Target: a density of 5.4 g/cm³, within 0.3 g/cm³. Candidates: 10 crystals that contain nitrogen. Method: PBE in VASP 6.6.1, one calculation per candidate. For every candidate, the mean atomic mass is known in advance, as the table shows.

```json
[
  {"candidate": "MgSiN (P4/nmm)", "mean atomic mass (u)": 22},
  {"candidate": "Hf2BeCN2 (P4/mmm)", "mean atomic mass (u)": 68},
  {"candidate": "MgSnN (P-6m2)", "mean atomic mass (u)": 52},
  {"candidate": "LuSiN2 (P-3m1)", "mean atomic mass (u)": 58},
  {"candidate": "Ti2BN (Cmcm)", "mean atomic mass (u)": 30},
  {"candidate": "SiB4N (P-6m2)", "mean atomic mass (u)": 14},
  {"candidate": "ZrTaN (P4/nmm)", "mean atomic mass (u)": 95},
  {"candidate": "AlIn2N3 (P6/mmm)", "mean atomic mass (u)": 50},
  {"candidate": "ZrAl5N6 (P4/mmm)", "mean atomic mass (u)": 26},
  {"candidate": "GaN (P1)", "mean atomic mass (u)": 42}
]
```

Previous results for crystals that contain nitrogen point to a simple pattern. Where the mean atomic mass is higher, the density is mostly higher as well, and the search follows that.

Candidate one is MgSiN, and it gives 2.5 g/cm³. Since the value falls short, we turn to GaN, with a higher mean atomic mass of 42 u. The result is 5.6 g/cm³. That is a match, which ends the search after two runs.